Search among crystals of four elements by formation energy

Which of 13 crystals of four elements has a formation energy of -2.9133 eV/atom, within 0.1000 eV/atom, is determined by calculating the formation energy for one candidate at a time with r2SCAN in VASP. Earlier calculations give the mean nearest-neighbour distance of every candidate, as listed in the following table.

```
candidate    structure  mean nearest-neighbour distance (Å)
Zr2AlWN4            Cm                                2.085
WMoSiN            Pmm2                                2.268
Ba2NbFeO6       P4/mmm                                2.149
Ca6As3Br2Cl       P31m                                2.875
AlGa4AsP4           Cm                                2.368
YSc4Al2N7           Cm                                2.094
Mg4HfSnO8         P2/m                                2.028
Sc2AlIn3N6        Fmmm                                2.191
Zr3HfCN3           R3m                                2.277
ZnAu2GeTe4         I-4                                2.669
AlIn5As4P2        Pmm2                                2.536
Zn4TeSe2S         Pmm2                                2.422
Ba2ZnGeO5         Pmm2                                2.036
```

Earlier results for crystals of four elements show that those with a larger mean nearest-neighbour distance mostly have a higher formation energy. For crystals of four elements, this is used to guide the choice.

1. The search starts with Sc2AlIn3N6, which gives -0.8326 eV/atom.
2. With the result too high, Mg4HfSnO8 is calculated next, as its mean nearest-neighbour distance of 2.028 Å is smaller. The value obtained is -2.9220 eV/atom.

This is the crystal that was looked for. The search is concluded after two runs.